This section describes a search for the pressure that brings the mean nearest-neighbour distance of SnTe (rock salt) to 3.069 Å, with a tolerance of 0.006 Å. All runs use r2SCAN+SOC in VASP 6.6.1. The available settings are limited to 0, 1.5, 3 and 6 GPa, and no runs are possible at other values.

Starting at 0 GPa, the first result is 3.186 Å. The next setting is 1.5 GPa, since the value so far is too high and pressure usually brings the atoms closer together. The run with 1.5 GPa returns 3.151 Å. From a linear estimate based on the last two results, the target is expected near 5.0 GPa. The closest setting that can be used is 6 GPa, where 3.071 Å is obtained. This is within the tolerance around the target of 3.069 Å, and the search is ended after three runs.